At what pressure does the density of ZnGaTlO4 (R3m) reach 7.80 g/cm³, to within 0.01 g/cm³? We answer this with calculations using PBEsol in VASP. Calculations are possible at 0, 1.5, 3 and 4.5 GPa, but not at any setting in between.

A first run at 4.5 GPa yields 8.01 g/cm³. Our value is too high. It is known that pressure raises the density, so the search continues with 1.5 GPa. This gives 7.87 g/cm³.

A linear estimate from the last two runs puts the target at about 0.0 GPa. The nearest setting we can use is 0 GPa, giving 7.80 g/cm³. The target of 7.80 g/cm³ is met within the tolerance, and the search ends here.

For reference, all of the runs are collected in the following table in the order they were made.

| pressure (GPa) | density (g/cm³) |
|---|---|
| 4.5 | 8.01 |
| 1.5 | 7.87 |
| 0 | 7.80 |